The aim is a band gap of 3.75 eV for ZrO2 (P4_2/nmc), within 0.01 eV, and the setting to vary is the strain along [110] under uniaxial stress. Each run is an LDA calculation in FLEUR MaX-R8.1. The geometries used here come from an earlier relaxation with PBEsol, which is a different method. Runs are possible at 0, +1, +2 and +3 %, and at no other settings.

At 0 % I obtain 3.94 eV. My first run used a setting at one end of the range, and the value came out too high. That leaves settings on one side only, so I try +2 % next, which gives 3.75 eV. The result lies within the tolerance of the target, so I am done after two runs.